Determination of the biaxial strain in the (001) plane that yields a prescribed mean nearest-neighbour distance in W5Mo2 (I4/mmm)

Calculations with EAM in LAMMPS are used to find the biaxial strain in the (001) plane for which W5Mo2 (I4/mmm) attains a mean nearest-neighbour distance of 2.7685 Å, to within 0.0020 Å. The settings considered here are restricted to -1.2, 0, +1.2 and +2.4 %.

Starting at 0 %, the calculation gives 2.7403 Å. It is known that stretching a crystal usually moves its atoms apart. With the current value too low, the calculation was therefore repeated at +2.4 %, which yielded 2.7689 Å. With this value, the target of 2.7685 Å is met within the tolerance, so the search was ended after two runs. By interpolation between the runs, the target of exactly 2.7685 Å is placed at about +2.37 %.